The task is to find the share of C replaced by Ge at which Si3Sn2C5 (P3m1) has a mean nearest-neighbour distance of 1.9474 Å, to within 0.0300 Å. The calculations use PBE in VASP. Calculations are available only at the following settings: 0, 20, 60, 80 and 100 %.

A first calculation at 60 % yields 2.2017 Å. The value is above the target. One run alone does not show the direction, so we try 20 % next and obtain 2.0402 Å. The direction was right but the step too short. A run further on, at 0 %, gives 1.9604 Å. The value is within the tolerance, which completes the search after three runs.